Selecting among crystals that contain mercury by longitudinal speed of sound

Which of 11 crystals that contain mercury has a longitudinal speed of sound of 3.450 km/s, within 0.060 km/s? The longitudinal speed of sound is determined for one candidate at a time with GPAW using r2SCAN. Each candidate's mean atomic mass, known from the outset, is collected in the table that follows.

```
candidate          mean atomic mass (u)
Zn3HgSe4 (P-4m2)                     89
HgS (P3_221)                        116
HgS (zinc blende)                   116
CdHgS2 (P4/mmm)                      94
HgCdTe2 (P6_3mc)                    142
Hg4SeS3 (P-43m)                     122
ZnHgSe2 (P6_3mc)                    106
Zn3HgSe2S2 (P3m1)                    77
HgS (wurtzite)                      116
HgPbTe2 (P4/mmm)                    166
Cu2HgI4 (I-42m)                     119
```

Since earlier results for crystals that contain mercury show that those with a higher mean atomic mass mostly have a lower longitudinal speed of sound, the mean atomic mass of each candidate offered a guide to where its longitudinal speed of sound would lie.

Beginning with HgPbTe2, one obtains a longitudinal speed of sound of 2.726 km/s. As the result falls short of the target, the search turns to a crystal with a lower mean atomic mass, namely HgCdTe2 (142 u), and obtains 2.969 km/s. On a linear estimate from the two latest results, the target corresponds to a mean atomic mass of roughly 94 u, so CdHgS2 (94 u), the closest of those left, is calculated next and yields 3.926 km/s. A straight line through the last two results puts the target at a mean atomic mass of about 118 u. Of the remaining candidates, Cu2HgI4 comes nearest with 119 u, and it gives 2.318 km/s. The linear estimate points to a mean atomic mass of about 101 u, and among the crystals still available ZnHgSe2, at 106 u, lies closest. It gives 3.469 km/s. The crystal thus satisfies the requirement, and the search concluded after five runs.